### Finding the biaxial strain in the (001) plane that gives Mn3PtN (P-4m2) a prescribed maximum atomic spin moment

Calculations with LDA in SIESTA are used to determine the biaxial strain in the (001) plane at which the maximum atomic spin moment of Mn3PtN (P-4m2) equals 2.66 μB, within 0.02 μB. Prior to these calculations, each crystal structure was relaxed with PBEsol. Only a limited set of settings is available for the calculations, namely -3.6, -2.4, -1.2 and 0 %.

The search is begun at -1.2 %, where 2.53 μB is found. This is too low, and from a single run the direction of the next step cannot be known. A second run is therefore made at -2.4 %, giving 2.38 μB. From a linear estimate based on the last two results, the target should be reached near -0.2 %. The run is therefore made at 0 %, the closest setting available, and 2.67 μB is obtained. The result agrees with the target within the tolerance, so the search is stopped after three runs.